# Which strain along [001] under uniaxial stress brings Al4As3P (P-43m) to the wanted mean nearest-neighbour distance

Here is how I looked for the strain along [001] under uniaxial stress that brings the mean nearest-neighbour distance of Al4As3P (P-43m) to 2.417 Å, within 0.001 Å. All runs used PBEsol in VASP 6.6.1. The setup allows runs at -2, -1, 0, +1 and +2 %, but not at any other setting.

First I tried 0 % and got 2.415 Å. With the current value too low, and given that stretching a crystal usually moves its atoms apart, the sensible next step was +1 %. It produced 2.418 Å. This lands close enough to the target of 2.417 Å, and the search ended after two runs. For exactly 2.417 Å, interpolating between the runs suggests roughly +0.67 %.